A crystal with a mean nearest-neighbour distance of 2.50 Å, within 0.02 Å, is sought among 9 crystals of the NiAs type that contain sulfur. One candidate at a time is calculated with PET-OMAD-S in UPET 0.3.1.

For all candidates, the mean atomic mass is known in advance, as listed below.

```
candidate	mean atomic mass (u)
CdS	72.2
NiS	45.4
PdS	69.2
CoS	45.5
HgS	116.3
LuS	103.5
ScS	38.5
PbS	119.6
MgS	28.2
```

The choice of candidates is guided by earlier results for crystals of the NiAs type that contain sulfur. In these, the mean nearest-neighbour distance is mostly larger when the mean atomic mass is higher.

1. Candidate 1 is NiS. Its mean nearest-neighbour distance is 2.34 Å.
2. Since the value is too low, CdS is taken next for its higher mean atomic mass of 72.2 u. The result is 2.72 Å.
3. Since the value is too high, CoS is taken next for its lower mean atomic mass of 45.5 u. The result is 2.28 Å.
4. From a straight line through the last two results, the target lies at a mean atomic mass of about 58.9 u. The next candidate is PdS, with 69.2 u. Its result is 2.50 Å.

This crystal meets the target within the tolerance. The search is complete.